For Al2SbAs (R3m), the goal is a volume per atom of 26.68 Å³, with a tolerance of 0.06 Å³. The setting to vary is the biaxial strain in the (11-20) plane, and each run is an r2SCAN+rVV10 calculation in VASP 6.6.1. The available runs cover -1, 0, +1 and +2 % and nothing in between.

The search opens at 0 %, where the result is 25.94 Å³.

So far the result is too low, and stretching a crystal usually gives it more volume. That points the search toward +2 %, where the value becomes 26.68 Å³.

This result falls inside the tolerance, and the search stops here.